The task: find, among 12 films with (110) faces, one with a surface energy of 1.2 J/m², to within 0.1 J/m². Each candidate is calculated separately with PET-OMAD-S in UPET 0.3.1. Here is the mean nearest-neighbour distance for each candidate, taken from earlier calculations.

```
candidate	crystal structure	film	mean nearest-neighbour distance (Å)
Ti2Pd(110)	I4/mmm	11.0 Å	2.660
Mg2Sn(110)	antifluorite	11.9 Å	2.888
LiLu2Pt(110)	Heusler	9.6 Å	2.859
LaNiSi(110)	I4_1md	7.4 Å	2.478
ZnO(110)	rock salt	9.0 Å	2.039
NbP(110)	I4_1md	10.6 Å	2.471
Hf3CN2(110)	I4/mmm	4.6 Å	2.158
CdAg(110)	CsCl type	7.0 Å	2.857
Pb2SeS(110)	P4/mmm	6.0 Å	2.728
InP(110)	rock salt	5.9 Å	2.687
YAuSn(110)	half-Heusler	9.4 Å	2.812
SrMgSe2(110)	P4/mmm	14.8 Å	2.817
```

Earlier results for films with (110) faces show that a larger mean nearest-neighbour distance mostly goes with a lower surface energy. This guides the choice.

For ZnO(110), the first candidate, the surface energy is 1.6 J/m². Above the target. Next candidate: Hf3CN2(110), with a larger mean nearest-neighbour distance of 2.158 Å. Result: 1.6 J/m². The result is above the target. Next: a crystal with a larger mean nearest-neighbour distance, namely NbP(110) (2.471 Å). Result: 2.4 J/m². For NbP(110), the value moved the wrong way. The mean nearest-neighbour distance alone does not decide the result. We continue. Since the result is too high, we choose a crystal with a larger mean nearest-neighbour distance. This is LiLu2Pt(110), at 2.859 Å. Its result is 1.2 J/m². So the search ends with this crystal, close enough to 1.2 J/m².